The change in volume per atom should be 0.71 %, within 0.09 %. Candidates: 8 point defects in crystals that contain arsenic, calculated in turn with r2SCAN in VASP. From earlier calculations, the distance to the site's neighbours of each candidate is known:

\begin{tabular}{lrrr}
\hline
candidate & crystal structure & defect & mean distance to neighbours (Å) \\
\hline
B3As2P & Imm2 & Se-doped, cell of 30 atoms & 2.119 \\
CdAs2 & I4\_122 & Sb-doped, cell of 24 atoms & 2.744 \\
Al5As2P3 & R3m & Sb-doped, cell of 30 atoms & 2.588 \\
AlGaSbAs & R3m & Si-doped, cell of 28 atoms & 2.405 \\
AlGa2InAs4 & Pm & Hg-doped, cell of 32 atoms & 2.620 \\
Ga4SbAs3 & R3m & Te-doped, cell of 32 atoms & 2.716 \\
Ga4SbAsP2 & Amm2 & Si-doped, cell of 32 atoms & 2.418 \\
Al4In2As3P3 & Cm & 16.7\% Si & 2.522 \\
\hline
\end{tabular}

Among point defects in crystals that contain arsenic, a larger distance to the site's neighbours has mostly gone with a larger change in volume per atom in earlier results. The search uses this to pick candidates.

Si-doped Ga4SbAsP2 is calculated first and gives −0.36 %. Too low. Sb-doped Al5As2P3, whose distance to the site's neighbours is 2.588 Å, is larger in distance to the site's neighbours and gives 1.80 %. Drawing a straight line through the last two results gives about 2.502 Å for the distance to the site's neighbours. Of those left, Al4In2As3P3 with 16.7% Si (2.522 Å) is nearest: 0.75 %. The result is close enough to 0.71 %, and the search ends with this crystal.